Which pressure brings the mean nearest-neighbour distance of ScAl2Ga2N5 (R3m) to 1.923 Å, give or take 0.002 Å? Runs with PBEsol in VASP settle it. The available runs cover 0, 2.5, 5 and 10 GPa and nothing in between.

Starting from 10 GPa, the calculation gives 1.902 Å. The value so far is too low. Since pressure usually brings the atoms closer together, the next setting to try is 5 GPa, which gives 1.916 Å.

A linear estimate from the last two results points to about 2.5 GPa. We run the nearest available setting, 2.5 GPa, and get 1.924 Å. This result falls inside the tolerance, and the search stops here.